IrTe2 (CdI2 type): biaxial strain in the (11-20) plane needed for a given mean nearest-neighbour distance

Goal: find the biaxial strain in the (11-20) plane at which the mean nearest-neighbour distance of IrTe2 (CdI2 type) reaches 2.661 Å, within 0.001 Å. Calculated with PBE+D3(BJ) in VASP. Settings are limited to -1.5, -0.75, 0, +0.75 and +1.5 %. Other values cannot be run.

Started at 0 %. Result: 2.657 Å. +0.75 % is next, because stretching a crystal usually moves its atoms apart and the value so far is too low. It gives 2.659 Å.

By a straight line through the last two points, the target lies at about +1.50 %. The run at +1.5 %, the closest setting available, gives 2.661 Å. This is within the tolerance of the target. The search ends.

Table of runs, in order:

```json
[
  {"strain (%)": 0, "mean nearest-neighbour distance (Å)": 2.657},
  {"strain (%)": 0.75, "mean nearest-neighbour distance (Å)": 2.659},
  {"strain (%)": 1.5, "mean nearest-neighbour distance (Å)": 2.661}
]
```